This part searches for a value of the biaxial strain in the (001) plane that brings the in-plane stress of BaAsF (Cmcm) to −1.1 GPa. Results within 0.2 GPa count as a match. The method is HSE06, and the program is the unnamed code. Runs are possible only at the following settings: -2, -1, +1 and +2 %.

A first run is made at +1 %. It gives 0.9 GPa. So far the result is too high. Since more stretching needs more tensile stress, the next setting should be −1 %. The run with −1 % gives −1.1 GPa. This result is within the tolerance of the target. The search ends here.